Which of these 9 crystals of space group Imm2 has an effective electron mass of 0.4 mₑ, to within 0.1 mₑ? To find out, we calculate the effective electron mass for one candidate at a time, using PBEsol in VASP. These calculations did not relax the structures themselves. The structures had already been relaxed with PBE. Earlier calculations give us the band gap of every candidate. These values are collected in the following table.

| candidate | band gap (eV) |
|---|---|
| HfTi2GeO8 | 1.39 |
| BeCd2Se2S | 0.98 |
| BaHfAl2O6 | 3.77 |
| Li3GeC2 | 0.94 |
| ZrHfTi2O8 | 2.24 |
| HfAl2PbO6 | 2.93 |
| ZrTi2GeO8 | 1.40 |
| Zr2HfGeO8 | 2.03 |
| SrHfAl2O6 | 3.95 |

When we choose among the candidates, a pattern from earlier results helps. In crystals of space group Imm2, those with a larger band gap mostly also have a larger effective electron mass. Our first choice is BeCd2Se2S, and the calculation gives 0.1 mₑ. Too low. So the next pick has a larger band gap. ZrTi2GeO8, with 1.40 eV, gives 0.9 mₑ. To bring the value down, a crystal with a smaller band gap is needed. HfTi2GeO8, with a band gap of 1.39 eV, gives 0.9 mₑ. Here the search stops without a result. If we follow the rule that guided it and look at the values gathered so far, the band gap we are after should be between 0.98 eV and 1.39 eV. No untried candidate sits inside those bounds. Of all the crystals we computed in three runs, BeCd2Se2S came closest, with a value of 0.1 mₑ.